### Finding a crystal with a given Young's modulus among crystals of space group R-3c that contain oxygen

Question: which of 12 crystals of space group R-3c that contain oxygen has a Young's modulus of 215.7 GPa, within 4.0 GPa? The Young's modulus is calculated for one candidate at a time with SevenNet-l3i5 in SevenNet. Volume per atom of each candidate, from earlier calculations:

```json
[
  {"candidate": "NbCuO3", "volume per atom (Å³)": 11.4},
  {"candidate": "ScInO3", "volume per atom (Å³)": 12.8},
  {"candidate": "Al2O3", "volume per atom (Å³)": 8.8},
  {"candidate": "Sr3LiNbO6", "volume per atom (Å³)": 14.6},
  {"candidate": "Ga2O3", "volume per atom (Å³)": 10.1},
  {"candidate": "LiTaO3", "volume per atom (Å³)": 11.0},
  {"candidate": "Ca4ZrO6", "volume per atom (Å³)": 14.2},
  {"candidate": "In2O3", "volume per atom (Å³)": 13.3},
  {"candidate": "Sr3LiSbO6", "volume per atom (Å³)": 14.6},
  {"candidate": "Sr3LiTaO6", "volume per atom (Å³)": 14.5},
  {"candidate": "LiOsO3", "volume per atom (Å³)": 10.1},
  {"candidate": "Sr4ZrO6", "volume per atom (Å³)": 16.3}
]
```

For crystals of space group R-3c that contain oxygen, volume per atom and Young's modulus have mostly moved in opposite directions in earlier results: a larger volume per atom, a lower Young's modulus. Candidates are picked accordingly.

Run 1: Sr3LiNbO6. Result 116.5 GPa. Since the value is below the target, NbCuO3 follows, with its smaller volume per atom of 11.4 Å³. It gives 138.8 GPa. A smaller volume per atom should raise the result. Candidate Ga2O3 (10.1 Å³) gives 218.3 GPa. This crystal meets the target within tolerance, found after three runs. End of search.